I wanted to find which of 10 crystals of space group F-43m has a maximum zone-centre phonon frequency without LO shift of 267.2 cm⁻¹, within 30.0 cm⁻¹, calculating the maximum zone-centre phonon frequency without LO shift for one candidate at a time with PBE in VASP 6.6.1.

I start from the mean nearest-neighbour distance of the candidates, which earlier calculations have already determined. The values are listed below.

```
candidate	mean nearest-neighbour distance (Å)
K2AuBi	3.395
AlCoAgRu	2.637
PbBIF4	1.960
CsRbVF6	2.165
K2InTl	3.555
Na2CdSi	3.018
ScZnAlPd	2.770
MnCoNiPb	2.671
NiCuAgBi	2.827
HgSO4	1.600
```

Earlier results for crystals of space group F-43m show that those with a larger mean nearest-neighbour distance mostly have a lower maximum zone-centre phonon frequency without LO shift. I use this to guide the choice.

My first calculation was for PbBIF4. It gave 987.2 cm⁻¹. Since the value exceeds the target, I took Na2CdSi, whose mean nearest-neighbour distance is larger at 3.018 Å. The result was 200.8 cm⁻¹. Linear estimate: mean nearest-neighbour distance of about 2.929 Å. Nearest remaining candidate: NiCuAgBi, 2.827 Å. Result: 131.1 cm⁻¹. The result for NiCuAgBi moved away from the target, against the rule of thumb, so mean nearest-neighbour distance alone does not settle the matter. I continued the search. Since the value falls short of the target, I took AlCoAgRu, whose mean nearest-neighbour distance is smaller at 2.637 Å. The result was 265.8 cm⁻¹. This crystal is the one I was looking for.